### The lattice parameter a of TaB2 (P6/mmm) as a function of pressure: locating the target

This part of the work searches over pressure for TaB2 (P6/mmm) until its lattice parameter a matches 3.0892 Å to within 0.0009 Å, using PBE calculations in Quantum ESPRESSO. For now, the set of settings we can run is limited to 0, 2, 4 and 6 GPa.

First up is the run at 0 GPa, which gives 3.0957 Å. Our current value is too high, and pressure usually shortens the lattice parameters. That tells us which side to search, so the next setting was 2 GPa, giving 3.0897 Å. This is close enough to the target of 3.0892 Å, and we stop after two runs.